Target: an electron affinity of 3.300 eV for MoTe2 (single layer), within 0.009 eV. Setting varied: share of Mo replaced by W. Each run is calculated with HSE06 in VASP 6.6.1. The crystal structures were relaxed beforehand with a different method, PBEsol. Runs are available only at the following settings: 0, 25, 50, 75 and 100 %.

A first calculation at 25 % gives 3.460 eV. This is too high, and one run does not show which way to go. A second run at 50 % gives 3.402 eV.

The linear estimate from the last two runs is about 94 %. The run at 100 %, the closest available setting, gives 3.296 eV. This is within the tolerance of the target, and the search ends after three runs.

Each run mentioned so far is listed below, ordered by the time it was made.

```
share replaced (%)	electron affinity (eV)
25	3.460
50	3.402
100	3.296
```